We ask what biaxial strain in the (0001) plane brings the strain normal to the plane of MgCdTe2 (P3m1) to -0.6 %, allowing a deviation of 0.1 %. The answer is sought through calculations with PET-MAD-S 1.6 in UPET 0.3.1. At our disposal are runs at the settings -1.6, -0.8, +0.8 and +1.6 % and at no others, and it is within this set that the answer has to be found.

Starting at -1.6 %, one obtains 1.3 %. It is known that a crystal that is stretched in a plane usually gets thinner across it. With the current value too high, this fixes the side on which the search must continue, and the run with +0.8 % returned -0.6 %. This meets the target -0.6 % within the tolerance, which concludes the search after two runs.